Calculations with MACE-MPA-0, run in MACE, are used to locate the strain along [100] under uniaxial stress at which the volume per atom of Sr3Ti2SnO9 (P4/mmm) comes to 12.709 Å³, with a tolerance of 0.020 Å³. Calculations are available at -2.4, -1.2, 0, +1.2 and +2.4 % and at no other settings.

Starting at -2.4 % gives a value of 12.628 Å³. It is known that stretching a crystal usually gives it more volume. Given a value that is too low, the search turns to -1.2 %, where the result is 12.704 Å³. The target of 12.709 Å³ is thereby met within the tolerance, after two runs in all.